Which of 9 films that contain lead has an electron affinity of 3.201 eV, within 0.040 eV? I calculate the electron affinity one candidate at a time with r2SCAN in GPAW 26.7.0. Earlier calculations give the band gap of each candidate:

| candidate | crystal structure | film | band gap (eV) |
|---|---|---|---|
| Pb4Te3S(100) | C2/m | 14.5 Å | 1.245 |
| SnPbTeSe(100) | P4/nmm | 8.8 Å | 0.770 |
| SnPb2Se3(11-20) | P-3m1 | 8.6 Å | 1.053 |
| MgPbTeSe(11-20) | R3m | 4.3 Å | 2.283 |
| CdPbTeS(11-20) | R3m | 6.3 Å | 2.173 |
| Pb4TeSeS2(100) | C2/m | 7.0 Å | 0.648 |
| GePb2C(11-20) | R3m | 4.0 Å | 0.611 |
| Pb6Te5Se(10-10) | P-3m1 | 11.7 Å | 0.711 |
| Pb2TeS(11-20) | R-3m | 4.4 Å | 1.757 |

Earlier results for films that contain lead show that those with a larger band gap mostly have a smaller electron affinity. I use this to guide the choice.

1. The search begins with Pb4TeSeS2(100), with an electron affinity of 4.707 eV.
2. That is too high, so I turn to a crystal with a larger band gap: MgPbTeSe(11-20), at 2.283 eV. It gives 3.115 eV.
3. A straight line through the last two results puts the target at a band gap of about 2.195 eV. Of those left, CdPbTeS(11-20) comes nearest (2.173 eV), and it gives 3.077 eV.
4. The run for CdPbTeS(11-20) goes against the tendency. Other factors besides the band gap matter. Since the value falls short, I move to a smaller band gap and choose Pb2TeS(11-20) (1.757 eV). The result is 3.215 eV.

At 3.215 eV, Pb2TeS(11-20) meets the target of 3.201 eV, after four runs.